I search for the pressure that brings the band gap of WMoTe4 (Cm) to 0.51 eV ± 0.01 eV, calculating with PBE+D3(BJ) in VASP 6.6.1. Runs are available at 0, 1, 2, 3 and 4 GPa and at no other settings.

I start at 0 GPa and obtain 0.71 eV. My first run used the setting at one end of the range, and its result came out too high. That leaves only settings on one side, so I ran 1 GPa next, which gives 0.64 eV. From a straight line through the last two points, the target lies at roughly 2.9 GPa. I use 3 GPa and get 0.51 eV. That meets the target: at 3 GPa, the value is 0.51 eV, after three runs.